# Which of the crystals that contain silver has the wanted maximum zone-centre phonon frequency without LO shift?

The aim is to find, among 17 crystals that contain silver, a crystal whose maximum zone-centre phonon frequency without LO shift is 262 cm⁻¹ within 7 cm⁻¹. We calculate one candidate after another, using PET-OMat-S in UPET.

The mean atomic mass needs no new calculation. The values for all candidates are these:

| candidate | mean atomic mass (u) |
|---|---|
| AlNi2Ag (Heusler) | 63.06 |
| RbAgCl2 (P-3m1) | 66.06 |
| GaIn3Ag3Au (Amm2) | 116.85 |
| FeCoAgPb (F-43m) | 107.46 |
| MgCd2Ag (Heusler) | 89.25 |
| Ni4CuAgSn2 (R3m) | 80.45 |
| AlGaAg (R-3m) | 68.19 |
| ScAg2 (I4/mmm) | 86.90 |
| Al2NiCu4Ag (R3m) | 59.34 |
| ScAlCdAg (F-43m) | 73.05 |
| NbVAg2O6 (R3) | 45.56 |
| Co2NiAg (P4mm) | 71.11 |
| NiCu4AgSn2 (R3m) | 82.27 |
| Cu2Ag (cubic Laves) | 78.32 |
| CuAg3Sn2 (Immm) | 104.10 |
| LiScAg2Cl6 (Fm-3m) | 48.03 |
| InCuAg2 (I4/mmm) | 98.53 |

Among crystals that contain silver, a higher mean atomic mass has mostly gone together with a lower maximum zone-centre phonon frequency without LO shift in earlier results. This helps us decide which candidate to try. The first candidate is LiScAg2Cl6, and its maximum zone-centre phonon frequency without LO shift comes out as 320 cm⁻¹. The result is above the target, so we pick a crystal with a higher mean atomic mass. Al2NiCu4Ag, at 59.34 u, gives 295 cm⁻¹. A straight line through the last two results puts the target at a mean atomic mass of about 74.27 u. Of the candidates left, ScAlCdAg comes nearest (73.05 u), and it gives 242 cm⁻¹. Drawing a straight line through the last two points, we expect the target at a mean atomic mass of roughly 67.88 u. AlGaAg, with 68.19 u, is nearest among those left. Its result is 229 cm⁻¹. AlGaAg takes us further from the target, which the rule of thumb does not predict. The mean atomic mass alone does not decide the outcome, so the search goes on. To bring the result up, we choose AlNi2Ag, whose mean atomic mass is lower at 63.06 u. The calculation gives 265 cm⁻¹. This is the crystal we were looking for, and the search ends here.